Finding a crystal with a chosen density of states near the Fermi level among crystals of the NiAs type

PW91 calculations in GPAW 26.7.0, one candidate at a time, are used to find which of 9 crystals of the NiAs type has a density of states near the Fermi level of 0.74 states/eV per atom to within 0.02 states/eV per atom.

The table lists the volume per atom of each candidate, taken from earlier calculations.

| candidate | volume per atom (Å³) |
|---|---|
| NiTe | 18.51 |
| CuSn | 19.36 |
| YTe | 29.51 |
| GeSn | 25.04 |
| ScTe | 25.60 |
| GaSe | 21.44 |
| NiSb | 17.59 |
| AlCu | 15.57 |
| LuTe | 27.59 |

In earlier results for crystals of the NiAs type, volume per atom and density of states near the Fermi level mostly rise together: a larger volume per atom goes with a higher density of states near the Fermi level. The next candidate is chosen on that basis.

The first candidate is GaSe. Its density of states near the Fermi level comes out as 0.30 states/eV per atom. Below target. Next is YTe, with a larger volume per atom of 29.51 Å³: 0.75 states/eV per atom. This crystal meets the target within the tolerance. The search stops here.